Finding the biaxial strain in the (001) plane that gives CdSn5O6 (Pmm2) a chosen mean nearest-neighbour distance

The aim here is a mean nearest-neighbour distance of 2.1434 Å for CdSn5O6 (Pmm2), to within 0.0020 Å, by adjusting the biaxial strain in the (001) plane. Each trial is a calculation with LDA in SIESTA 5.4.2. It helps to keep in mind that the calculations cover just -4.5, -3, -1.5 and 0 %, and nothing beyond these settings.

The search opens at 0 %, with a result of 2.1858 Å. With the current result too high, physics offers a clear hint: stretching a crystal usually moves its atoms apart. Following that hint, the search moves to -1.5 %, which gives 2.1691 Å.

A linear estimate from the last two runs puts the target near -3.8 %. The nearest setting we can use is -4.5 %, and it yields 2.1438 Å. This is close enough to the target of 2.1434 Å, so the search stops after three runs.